### Searching crystals with the rock-salt structure for a set Debye temperature

The task was to find, among 10 crystals with the rock-salt structure, one whose Debye temperature was 375 K within 10 K. Candidates were calculated one at a time with optB88-vdW in SIESTA 5.4.2. Earlier calculations had given the mean nearest-neighbour distance for every candidate, as listed below.

```
candidate  mean nearest-neighbour distance (Å)
NaBr                                     2.989
ZnO                                      2.151
LaS                                      2.953
CdS                                      2.754
SrO                                      2.589
ScS                                      2.611
YS                                       2.766
TiN                                      2.127
ZrN                                      2.303
HfN                                      2.273
```

In earlier results for crystals with the rock-salt structure, the Debye temperature was mostly lower when the mean nearest-neighbour distance was larger. The candidates were chosen with this in mind. We started with LaS, which gave 305 K. The value fell short of the target, so we moved to a smaller mean nearest-neighbour distance and took YS (2.766 Å), which gave 373 K. That matched the target of 375 K, so the search stopped after two runs.